## The share of Te replaced by S required for a chosen bulk modulus in ZnCd2Te3 (C2)

The bulk modulus of ZnCd2Te3 (C2) depends on the share of Te replaced by S. We seek the setting that gives 51 GPa, within 1 GPa, using calculations with Stillinger-Weber in LAMMPS 22 Jul 2025. Calculations are available only at the following settings: 0, 16.7, 50 and 83.3 %.

We begin at 83.3 %, which yields 66 GPa.
The first run was made at the extreme setting, and the value obtained is too high. Only settings on one side remain, so 50 % is taken next. It gives 59 GPa.
A straight line through the last two runs reaches the target at about 12 %. The nearest available setting is 16.7 %, which gives 51 GPa.
The result therefore meets the target within the tolerance. In total, three runs were needed.